**Which of the cadmium-doped crystals reaches a target substitution energy**

Which of 10 cadmium-doped crystals has a substitution energy of 1.28 eV, within 0.10 eV? The substitution energy is calculated for one candidate at a time, with PBEsol in VASP 6.6.1.

Earlier calculations give the distance to the site's neighbours for every candidate, as shown in the table.

| candidate | crystal structure | defect | mean distance to neighbours (Å) |
|---|---|---|---|
| ScTaPd6 | P4/mmm | Cd-doped, cell of 32 atoms | 2.8296 |
| Al2In2Sb3As | Pmm2 | Cd-doped, cell of 32 atoms | 2.7099 |
| LiYCu4 | F-43m | Cd-doped, cell of 24 atoms | 2.6043 |
| Al3Ga3Sb4As2 | Cm | Cd-doped, cell of 24 atoms | 2.6896 |
| Al2In | CdI2 type | Cd-doped, cell of 27 atoms | 3.0603 |
| AlIn2Sb3 | P3m1 | Cd-doped, cell of 36 atoms | 2.7551 |
| AlGaInP3 | P3m1 | Cd-doped, cell of 36 atoms | 2.5397 |
| MgAg3 | I4/mmm | Cd-doped, cell of 32 atoms | 2.9008 |
| LaYO3 | P3m1 | Cd-doped, cell of 30 atoms | 2.2626 |
| Sc2GaN3 | P-3m1 | Cd-doped, cell of 24 atoms | 2.2903 |

Among cadmium-doped crystals, a larger distance to the site's neighbours mostly goes with a lower substitution energy, according to earlier results. The search uses this to choose the next candidate.

The first candidate is Cd-doped AlIn2Sb3, and its substitution energy comes out as 0.36 eV. The value falls short of the target, so the next choice is Cd-doped Al3Ga3Sb4As2, whose distance to the site's neighbours is smaller at 2.6896 Å. Its result is 0.62 eV. A linear estimate based on the last two results points to a distance to the site's neighbours of about 2.5233 Å, and Cd-doped AlGaInP3, the nearest remaining candidate at 2.5397 Å, yields 1.27 eV. This crystal is the one that was looked for, and the search ends here.